I wanted to find the biaxial strain in the (001) plane at which AlGaIn2O6 (Cm) has a minimum direct gap of 1.87 eV (tolerance 0.02 eV), so I ran VASP with PBEsol at several settings. Any run I do has to be at one of -0.75, 0, +0.75 and +1.5 %, as no other settings are possible.

The first calculation was at 0 %. It came out at 2.08 eV. The value was above the target. Since a single run doesn't show the direction, I made a second one at −0.75 %, which gave 2.19 eV. From a linear estimate based on the last two results, the target should lie near +1.43 %. I ran the closest available setting, +1.5 %, and got 1.87 eV. This meets the target of 1.87 eV within the tolerance, and I ended the search after three runs.

Here is the full list of runs, in the order I ran them.

```
strain (%),minimum direct gap (eV)
0,2.08
-0.75,2.19
1.5,1.87
```